The task is to determine the biaxial strain in the (001) plane that brings the volume per atom of KTaO3 (cubic perovskite) to 12.19 Å³ ± 0.04 Å³, by calculations with PBEsol in VASP. The accessible settings are limited to -3.6, -2.4, -1.2 and 0 %.

At -3.6 %, the starting point, the result is 11.97 Å³. It is established that stretching a crystal usually gives it more volume. With the value so far too low, the search continues at -2.4 %. The result is 12.21 Å³. With the target at 12.19 Å³, the result falls within the tolerance. The search therefore stops. By interpolation between the runs, the value of exactly 12.19 Å³ falls at about -2.50 %.